**Selecting from films that contain nickel by maximum atomic spin moment**

The task is to find which of 14 films that contain nickel has a maximum atomic spin moment of 2.090 μB, within 0.090 μB. The maximum atomic spin moment is calculated for one candidate at a time, with PBEsol in Quantum ESPRESSO. The following table gives the density of states near the Fermi level of each candidate. The values come from earlier calculations.

| candidate | crystal structure | film | DOS within 0.2 eV of the Fermi level (states/eV per atom) |
|---|---|---|---|
| Co2NiPd(110) | Pmmm | 4.2 Å | 1.215 |
| CoNi2Cu2(110) | I4/mmm | 6.9 Å | 1.367 |
| NiCu(110) | C2/m | 9.5 Å | 1.200 |
| CoNiPt2Si2(11-20) | R3m | 7.7 Å | 0.646 |
| NiPtRh(0001) | – | 13 Å, Rh at the surface | 1.395 |
| Ni5Pd2(100) | C2/m | 8.0 Å | 1.753 |
| CoNiPt(010) | Imm2 | 7.2 Å | 1.346 |
| NiPd(001) | C2/m | 4.3 Å | 1.646 |
| Fe3Co2Ni(110) | P4/mmm | 4.0 Å | 0.675 |
| MnNi2Ge(110) | Heusler | 6.1 Å | 0.575 |
| NiAu(001) | C2/m | 12.9 Å | 1.264 |
| CoNi2Pd2(110) | I4mm | 3.7 Å | 1.510 |
| Fe2Ni2AsP(11-20) | R-3m | 7.4 Å | 0.641 |
| Fe2Ni3(100) | – | 7 Å, Fe at the surface | 1.035 |

For films that contain nickel, earlier results link density of states near the Fermi level and maximum atomic spin moment. A higher value of one mostly comes with a lower value of the other. The choice of candidates follows this.

Candidate 1 is Fe2Ni2AsP(11-20), with a maximum atomic spin moment of 2.254 μB. The value is above the target. The next candidate should have a higher density of states near the Fermi level. Fe3Co2Ni(110) has 0.675 states/eV per atom, and it gives 2.875 μB. Contrary to the rule of thumb, Fe3Co2Ni(110) moved the result away from the target. Other factors besides the density of states near the Fermi level play a part. The search goes on from here. Since the result is too high, a candidate with a higher density of states near the Fermi level was selected, namely Fe2Ni3(100) (1.035 states/eV per atom), which gives 2.867 μB. The result is too high. So the search turns to a higher density of states near the Fermi level. The choice is CoNiPt(010), at 1.346 states/eV per atom. Its result is 2.017 μB. This value is close enough to the target. No further crystal is checked.